### Locating the pressure that gives Al (fcc) a chosen lattice parameter a

Target: a lattice parameter a of 3.8398 Å for Al (fcc), within 0.0100 Å. The setting varied is pressure, and each run uses EAM in LAMMPS. Only the following settings can be calculated: 0, 4, 8, 12 and 16 GPa.

Starting at 0 GPa gives 4.0321 Å. So far the value is too high. It is known that pressure usually shortens the lattice parameters. Accordingly, 4 GPa is tried next and gives 3.9738 Å. A linear estimate from the last two runs puts the target near 13.2 GPa. The closest setting available, 12 GPa, gives 3.8739 Å. From the last two runs, a linear estimate places the target at roughly 14.7 GPa. The run at 16 GPa, the nearest setting, yields 3.8380 Å. This is within the tolerance, so the search ends.

For reference, the runs are tabulated here in the sequence in which they were made.

```
pressure (GPa)	a (Å)
0	4.0321
4	3.9738
12	3.8739
16	3.8380
```